Selecting from crystals of three elements by minimum direct gap

The aim is to find, among 12 crystals of three elements, one with a minimum direct gap of 0.927 eV (tolerance 0.200 eV). Candidates are calculated one by one using SCAN in VASP 6.6.1. Geometry relaxation was done separately with PBEsol, and the resulting structures were used as they stood. For reference, the mean atomic mass of every candidate is given below.

| candidate | structure | mean atomic mass (u) |
|---|---|---|
| Al2BN3 | P3m1 | 17.8 |
| YInN2 | R-3m | 57.9 |
| Al2SbAs | R3m | 62.7 |
| PdSeO4 | C2/c | 41.6 |
| Ge2SiN4 | P2_1/m | 32.8 |
| MgZn3S4 | Cm | 43.6 |
| MgHfO3 | R3c | 50.2 |
| In5SbP4 | I-4m2 | 82.0 |
| Na3NbO8 | I-42m | 24.2 |
| AlBN2 | Cm | 16.5 |
| TiSiO4 | Pmc2_1 | 23.3 |
| SiCO4 | P2_1 | 17.3 |

Among crystals of three elements, a higher mean atomic mass has mostly gone with a smaller minimum direct gap in earlier results. The search used this as a guide. A first calculation for Ge2SiN4 returns 3.270 eV. Too high. Moving to a higher mean atomic mass, the search takes YInN2, at 57.9 u, which returns 2.396 eV. With the result too high, the next choice is In5SbP4, which has a higher mean atomic mass (82.0 u). The calculation gives 0.318 eV. Too low. Moving to a lower mean atomic mass, the search takes Al2SbAs, at 62.7 u, which returns 0.792 eV. As this is close enough to the target of 0.927 eV, no further crystals were examined.